To find out at which pressure the minimum direct gap of YAl2InN4 (Pmmm) equals 1.436 eV within 0.010 eV, a series of optB88-vdW runs was made in SIESTA 5.4.2. For the structures, we relied on a prior relaxation with PBEsol. The available runs cover 0, 2.5, 5 and 7.5 GPa, and nothing in between or beyond.

We start at 5 GPa, which gives 1.523 eV. That is too high, and one run doesn't show which way to go, so a second run follows at 0 GPa. It gives 1.337 eV. From the last two runs, a linear estimate gives roughly 2.7 GPa. The next run is at 2.5 GPa, the nearest available, and gives 1.432 eV. That result is within the tolerance, which ends the search.